In this example we had 14 crystals of space group Cm that contain oxygen and wanted to find one with a volume per atom of 13.33 Å³, within 0.50 Å³. We calculated the volume per atom with PBE+U in VASP, one candidate at a time. The mean atomic mass of each candidate was known beforehand and is listed below.

```
candidate,mean atomic mass (u)
ZrMn9O15,33.03
Rb2Fe2Ge2O7,41.53
Mg3MnFeO5,26.37
Cs4CrSbO5,71.40
LiFe11O17,30.80
Co2Cu3Ag8O10,57.89
Mn4B3BiO10,34.51
KVSn3O8,44.17
VMn2PO7,27.62
Rb5KCo2O5,51.10
Li4Mn5Ni3O16,26.23
Fe7BiO12,39.59
K2V2Al2O7,26.62
CsNi2As6O18,36.59
```

Among crystals of space group Cm that contain oxygen, a higher mean atomic mass had mostly gone together with a larger volume per atom in earlier results. This pattern helped us decide which candidate to try. The first candidate was Rb5KCo2O5, and its volume per atom came out as 23.06 Å³. This was too high, so next we chose a crystal with a lower mean atomic mass: VMn2PO7, whose mean atomic mass is 27.62 u. It gave 12.55 Å³. We drew a straight line through the last two results. It reached the target at a mean atomic mass of about 29.36 u, so we took LiFe11O17, the closest remaining candidate at 30.80 u. It gave 13.04 Å³. Since this matched the target of 13.33 Å³ closely enough, we had found the crystal we wanted.